Effective hole mass of Mo2TeSe2S (Cm) as a function of strain along [001] under uniaxial stress

At which strain along [001] under uniaxial stress does the effective hole mass of Mo2TeSe2S (Cm) reach 0.965 mₑ, to within 0.007 mₑ? Calculations with r2SCAN+D3(BJ) in VASP 6.6.1 answer this. The available settings are -1.2, 0, +1.2 and +2.4 %, and no others.

A first run is made at 0 %. It gives 1.052 mₑ.

Too high. The direction is not yet known, so a second run is made at -1.2 %. It gives 1.107 mₑ.

A straight line through the two latest points meets the target at roughly +1.9 %. Next is +2.4 %, the nearest available, giving 0.961 mₑ.

This lies close enough to the target of 0.965 mₑ, and the search stops after three runs.